This section describes a search among 10 crystals of space group I-4 for a band gap of 1.1 eV (tolerance 0.2 eV). Candidates were calculated sequentially with PBE in Quantum ESPRESSO 7.5. Earlier calculations provide the volume per atom for every candidate. These values are collected in the following table.

| candidate | volume per atom (Å³) |
|---|---|
| BAsO4 | 12.066 |
| ZnCdGe2P4 | 21.755 |
| SnO2 | 24.096 |
| AlNO4 | 11.350 |
| CaHfTiPbO6 | 12.818 |
| CaTiRuPbO6 | 12.082 |
| SrCaMo2O8 | 14.251 |
| KIn2AgSe4 | 32.027 |
| AlPO4 | 16.017 |
| Al2CdS4 | 23.248 |

Among crystals of space group I-4, a larger volume per atom has in earlier results mostly gone with a smaller band gap. The selection of candidates was guided accordingly.

The first calculation, for AlNO4, yields a band gap of 5.7 eV.

This is too high, so a crystal with a larger volume per atom was chosen next: KIn2AgSe4, with a volume per atom of 32.027 Å³. It gives 0.5 eV.

Since the result is too low, a candidate with a smaller volume per atom was selected, namely SnO2 (24.096 Å³), which gives 2.2 eV.

After three runs, the search was stopped without a match. On the basis of the results obtained and the rule used to guide the search, the crystal sought should have a volume per atom between 24.096 Å³ and 32.027 Å³, but none of the untried candidates falls within this range. The closest value found was that of KIn2AgSe4, at 0.5 eV.